This search concerns Ge2OF2 (C2/m): which biaxial strain in the (001) plane gives a volume per atom of 15.124 Å³, within 0.020 Å³? Each run is an r2SCAN+rVV10 calculation in VASP 6.6.1. We can only run the calculations at -1.5, -1, -0.5 and 0 %.

We start at −1 % and get 15.241 Å³.

Our value is too high, and stretching a crystal usually gives it more volume. The search therefore moves to −1.5 %, where we get 15.131 Å³.

This is close enough to 15.124 Å³: 15.131 Å³ at −1.5 %, found in two runs.